For BaSi2 (CdI2 type), the biaxial strain in the (0001) plane is to be found at which the mean nearest-neighbour distance comes to 2.697 Å, with a tolerance of 0.003 Å. The runs are done with revPBE in GPAW. Runs can be performed at the following settings only: -4.5, -3, -1.5 and 0 %.

At 0 %, a value of 2.761 Å is found in the first run. Because stretching a crystal usually moves its atoms apart, a value that is too high indicates on which side the next setting should lie. The setting -3 % was taken and yielded 2.717 Å. The last two runs are joined by a straight line, which meets the target at about -4.4 %. The nearest setting, -4.5 %, gives 2.696 Å. The target of 2.697 Å is reached within the tolerance. No further settings were tried.